My aim was to find the strain along [100] under uniaxial stress for which the band gap of ZnPt3O6 (Cmmm) comes to 0.38 eV with an accuracy of 0.01 eV. I did this with revTPSS in VASP. The crystal structures used here had already been relaxed with r2SCAN. Only 0, +0.5, +1 and +1.5 % could be used as settings in my runs.

My first run, at 0 %, gave 0.41 eV. Since I had started at one end of the range and the result was too high, I could only move in one direction. I chose +1 % next, and it gave 0.33 eV.

A straight line through the last two runs reaches the target at about +0.37 %. The nearest setting I could use was +0.5 %, and it gave 0.38 eV. Since this lies within the tolerance, I took it as the final result and stopped.